Which of 14 crystals that contain aluminium has a shear modulus of 15.7 GPa, within 3.0 GPa? The shear modulus is calculated with PET-MAD-S 1.6 in UPET for one candidate at a time. From earlier calculations, the mean nearest-neighbour distances of the candidates are as follows.

```
candidate,mean nearest-neighbour distance (Å)
Nb4Al3 (P6/mmm),2.631
Hf3TiAl2C2 (P-6m2),2.395
Al2CdSnSb4 (Cm),2.704
Al2SbP (P4/mmm),2.716
Al6SbAsP4 (Cm),2.403
AlIn4BAs5P (Cm),2.409
Al4As3P (Amm2),2.421
Al6PN5 (P3m1),1.922
Al2InSb3 (P3m1),2.695
Al3InSb2AsP (Pmm2),2.513
Al3As2P (Imm2),2.405
Al2In8Sb3AsP6 (Pm),2.566
AlGa3SbAs3 (Pmm2),2.482
Ta4AlTe4Se4 (F-43m),2.550
```

Since earlier results for crystals that contain aluminium mostly pair a larger mean nearest-neighbour distance with a lower shear modulus, the candidates are chosen accordingly.

Al6SbAsP4 is taken first, with a result of 41.9 GPa. This is too high, so a crystal with a larger mean nearest-neighbour distance comes next: Ta4AlTe4Se4, with a mean nearest-neighbour distance of 2.550 Å. It gives 17.0 GPa. The result agrees with 15.7 GPa within the tolerance, which identifies this crystal as the one sought.